Selection of crystals that contain cadmium by minimum direct gap

For 11 crystals that contain cadmium, the minimum direct gap is calculated successively with GLLB-SC in GPAW until one is found with a value of 2.5 eV, within 0.1 eV. The atomic positions and cell shapes were taken from earlier relaxations carried out with PBE. The following table lists the candidates together with their mean atomic mass, which is already known.

\begin{tabular}{lrr}
\hline
candidate & structure & mean atomic mass (u) \\
\hline
MgCdSe2 & P3m1 & 73.66 \\
ZnCd3Se4 & P3m1 & 89.81 \\
MgCd2HgSe4 & Pmm2 & 95.70 \\
BeCd2SeS2 & P3m1 & 62.82 \\
CdZnS2 & R3m & 60.48 \\
Zn3CdSe4 & Pmm2 & 78.05 \\
Cd5PbSe6 & P3m1 & 103.59 \\
Tl2CdSnTe4 & I-42m & 143.78 \\
ZnCdHgS3 & Cm & 79.09 \\
CdPbF4 & P4/mmm & 65.93 \\
Be2Cd2HgSe5 & P3m1 & 83.83 \\
\hline
\end{tabular}

Prior results for crystals that contain cadmium suggest that the minimum direct gap is mostly smaller where the mean atomic mass is higher, and the search makes use of this relation.

1. The initial candidate, BeCd2SeS2, gives a value of 2.1 eV.
2. This result is too low, so a crystal with a lower mean atomic mass is taken next: CdZnS2, whose mean atomic mass is 60.48 u. It gives 2.5 eV.

This crystal thus satisfies the condition of the search, which ends here.